## A search among crystals that contain thallium for a given formation energy

This page tracks a search through 11 crystals that contain thallium for a formation energy of -0.38 eV/atom within 0.05 eV/atom, with each candidate calculated separately in Quantum ESPRESSO 7.5 at the PBEsol level. The mean atomic mass is already known for every candidate and is listed below.

```
candidate             mean atomic mass (u)
VTl3S4 (I-43m)                       99.04
V2InTlO6 (R3)                        51.71
Ga2Tl2SeS3 (Pma2)                    90.42
CsNb2TlO7 (P4/mmm)                   57.74
Ga2Tl2Te3Se (Cmmm)                  126.25
Ca3Tl2Cd (P-3m1)                    106.90
TlCuO2 (P6_3/mmc)                    74.98
CsTlP2S6 (Imm2)                      59.16
Cs3TlCl6 (Fm-3m)                     81.58
Ga2Tl2TeSeS2 (Pma2)                 102.36
Tl2Ge2Br3Cl3 (P-4m2)                 90.01
```

Earlier results for crystals that contain thallium show that those with a higher mean atomic mass mostly have a higher formation energy, and this guides which candidate to try next.

Starting with Ga2Tl2TeSeS2, the formation energy is -0.50 eV/atom. Because the result is too low, we choose Ca3Tl2Cd next, whose mean atomic mass of 106.90 u is higher. Its value is -0.46 eV/atom. Below target. The next choice is Ga2Tl2Te3Se, with a higher mean atomic mass of 126.25 u. Its result is -0.37 eV/atom. This crystal therefore fulfils the search, which ends after three runs.